For Ru (hcp), I searched for the biaxial strain in the (0001) plane that brings the c-axis Drude plasma energy to 9.09 eV ± 0.02 eV. All runs used PBE in VASP. In this setup, runs are possible only at 0, +1, +2 and +3 %.

I began with a run at 0 %, which gave 9.32 eV.

Because the first result was too high at the extreme setting, only one side of the range is left to search. I took +2 % next and obtained 9.08 eV.

The result lies within the tolerance of the target, so no further runs are needed.